This search looks for the biaxial strain in the (001) plane that gives AgGaS2 (I-42d) a mean nearest-neighbour distance of 2.3569 Å, with a tolerance of 0.0010 Å. All runs use MS0 in VASP 6.6.1. Runs are available only at -4.5, -3, -1.5 and 0 %.

The run at -4.5 % comes first and gives 2.3348 Å. It is known that stretching a crystal usually moves its atoms apart. The value so far being too low, -3 % was chosen next and gave 2.3420 Å. A straight line through the last two runs reaches the target at about +0.1 %. The nearest available setting, 0 %, gives 2.3575 Å. The value is close enough to the target, so no further run is needed. The search took three runs.